**Screening crystals of space group Pm by effective electron mass**

Among 10 crystals of space group Pm, the aim is to find one with an effective electron mass of 0.300 mₑ, within 0.010 mₑ, by calculating the effective electron mass with mBJ in VASP 6.6.1 for one candidate after another. The structures used here had been relaxed beforehand with PBEsol.

Values of the minimum direct gap for all candidates are available from earlier calculations and appear below.

| candidate | minimum direct gap (eV) |
|---|---|
| MgZn3Se4 | 3.0 |
| Ge5SnN8 | 2.8 |
| WPbO5 | 2.2 |
| NaTlH2O2 | 3.3 |
| MgZn2CdO4 | 2.5 |
| Ag2H2SeO | 1.0 |
| GaIn3O6 | 3.1 |
| Al3GaO6 | 5.1 |
| AlGa3SbAs3 | 0.7 |
| HfGe5N8 | 2.9 |

Among crystals of space group Pm, a larger minimum direct gap has mostly gone with a larger effective electron mass in earlier results, and this guides the search. First comes Ge5SnN8, with an effective electron mass of 0.276 mₑ. With the result below the target, MgZn3Se4 is chosen for its larger minimum direct gap of 3.0 eV. It gives 0.212 mₑ. For MgZn3Se4, the result moved away from the target, against the rule of thumb, so the minimum direct gap is evidently not all that counts. The search goes on. Next, because the value is too low, comes NaTlH2O2, whose minimum direct gap of 3.3 eV is larger. Its result is 0.746 mₑ. That is too high, so a crystal with a smaller minimum direct gap comes next: GaIn3O6, whose minimum direct gap is 3.1 eV. It gives 0.299 mₑ. With 0.299 mₑ, GaIn3O6 meets the target, after four runs.